## Finding the pressure that gives HfO2 (P4_2/nmc) a chosen basal-plane thermal expansion coefficient at 300 K

For HfO2 (P4_2/nmc), we search for the pressure that brings the basal-plane thermal expansion coefficient at 300 K to 7.50 ×10⁻⁶/K, accepting any result within 0.10 ×10⁻⁶/K. All runs use r2SCAN in VASP 6.6.1. Runs are available at 0, 2.5, 5 and 7.5 GPa and at no other settings.

The first run, at 7.5 GPa, gives 6.82 ×10⁻⁶/K. With the starting setting at the edge of what is available and its result below the target, the search can only proceed in one direction. It moves to 5 GPa, where the calculation returns 7.25 ×10⁻⁶/K. The linear estimate from the last two runs is about 3.5 GPa. The nearest setting we can use is 2.5 GPa, and it gives 7.78 ×10⁻⁶/K. Since 2.5 GPa and 5 GPa are neighbours among the available settings and the target of 7.50 ×10⁻⁶/K lies between their results, there is nothing further to try. Neither result is within the tolerance. The nearer one belongs to 5 GPa, at 7.25 ×10⁻⁶/K. Interpolating linearly between them, the target would be met at roughly 3.8 GPa.

For reference, the runs are listed below in the order in which they were made.

\begin{tabular}{lr}
\hline
pressure (GPa) & basal-plane thermal expansion coefficient at 300 K (×10⁻⁶/K) \\
\hline
7.5 & 6.82 \\
5 & 7.25 \\
2.5 & 7.78 \\
\hline
\end{tabular}